For Ga2Se3 (Cc), the share of Se replaced by Te is varied until the lattice parameter a lies within 0.030 Å of 6.910 Å. The lattice parameter a at each setting is calculated with HSE06 in VASP. Runs are available only at 0, 33.3, 66.7, 83.3 and 100 %.

A first calculation at 66.7 % yields 7.073 Å. The result is above the target. To learn the direction, a run at 100 % follows, which gives 7.274 Å. The last two results, joined by a straight line, point to about 40 %. We run the nearest available setting, 33.3 %, and obtain 6.906 Å. The value falls inside the tolerance, and the search ends here.